### Setting share of Ge replaced by Sn for a target lattice parameter a in SiGe (Cm)

The question is at which share of Ge replaced by Sn the lattice parameter a of SiGe (Cm) reaches 13.819 Å, within 0.050 Å. Calculations with PET-OMat-S in UPET answer it. Each run must use one of the settings 0, 33.3, 66.7, 83.3 and 100 %.

Run one is at 33.3 %. It gives 13.499 Å. The target is higher. With one run only, the way to go is unclear. The next run is at 83.3 %. It gives 13.975 Å. A linear estimate from the last two runs puts the target near 67 %. The run is made at 66.7 %, the closest setting. The result is 13.815 Å. This lies within the tolerance, and the search ends.